**Search of crystals of two elements for a crystal of given c-axis Drude plasma energy**

Which of 9 crystals of two elements has a c-axis Drude plasma energy of 9.69 eV, within 0.20 eV? I calculate the c-axis Drude plasma energy one candidate at a time with PBE in SIESTA. The crystal structures were relaxed beforehand with PBEsol.

I start from the Fermi velocities of the candidates, which earlier calculations provide:

| candidate | structure | mean Fermi velocity (×10⁵ m/s) |
|---|---|---|
| CuRh | P3m1 | 3.4 |
| NiRu | R-3m | 3.7 |
| NaHg2 | P6/mmm | 9.8 |
| Y2C | R-3m | 2.3 |
| MoC | WC type | 5.8 |
| CaSi2 | R-3m | 4.1 |
| AlCu | P3m1 | 7.8 |
| IrRu | R-3m | 7.1 |
| Ti2C | R-3m | 3.0 |

Guide for the choice: in earlier results for crystals of two elements, crystals with a higher Fermi velocity have mostly had a higher c-axis Drude plasma energy.

First, NiRu: 6.71 eV. Since the value falls short, I move to a higher Fermi velocity and choose IrRu (7.1 ×10⁵ m/s). The result is 9.61 eV. This is the crystal I was looking for, so the search ends here.